**Matching a target Young's modulus within crystals that contain oxygen**

11 crystals that contain oxygen are candidates. Target Young's modulus: 118.9 GPa, within 8.0 GPa. Each is calculated in turn with optPBE-vdW in VASP. Each candidate already has a calculated formation energy, listed below.

```json
[
  {"candidate": "SnPb3O6", "structure": "R3", "formation energy (eV/atom)": -1.37},
  {"candidate": "SrAgO2", "structure": "P4/mmm", "formation energy (eV/atom)": -1.71},
  {"candidate": "ScIn2Cu3O6", "structure": "C2/m", "formation energy (eV/atom)": -1.71},
  {"candidate": "NbAlO4", "structure": "P2_12_12", "formation energy (eV/atom)": -3.02},
  {"candidate": "TaNbBi2O8", "structure": "P2", "formation energy (eV/atom)": -2.40},
  {"candidate": "InAgO2", "structure": "R-3m", "formation energy (eV/atom)": -1.21},
  {"candidate": "BaSiO3", "structure": "cubic perovskite", "formation energy (eV/atom)": -2.71},
  {"candidate": "Mg2GeSnO6", "structure": "R3", "formation energy (eV/atom)": -2.31},
  {"candidate": "KLiTa2O6", "structure": "Fm-3m", "formation energy (eV/atom)": -2.84},
  {"candidate": "CO", "structure": "rock salt", "formation energy (eV/atom)": 2.10},
  {"candidate": "Sc2InCu3O6", "structure": "C2/m", "formation energy (eV/atom)": -2.14}
]
```

In earlier results for crystals that contain oxygen, the Young's modulus is mostly lower when the formation energy is higher. This is used to pick candidates. Run 1 is Mg2GeSnO6, with Young's modulus at 213.6 GPa. This is too high, so a crystal with a higher formation energy is taken next: InAgO2, whose formation energy is -1.21 eV/atom. It gives 81.6 GPa. The last two results, joined by a straight line, reach the target at a formation energy of approximately -1.52 eV/atom. The next candidate is therefore SnPb3O6 (-1.37 eV/atom), giving 60.7 GPa. The result for SnPb3O6 goes the wrong way. Formation energy does not decide everything. Search goes on. We are below the target, so we go to SrAgO2, whose formation energy is lower at -1.71 eV/atom. This gives 122.2 GPa. 122.2 GPa for SrAgO2 meets the target of 118.9 GPa, after four runs.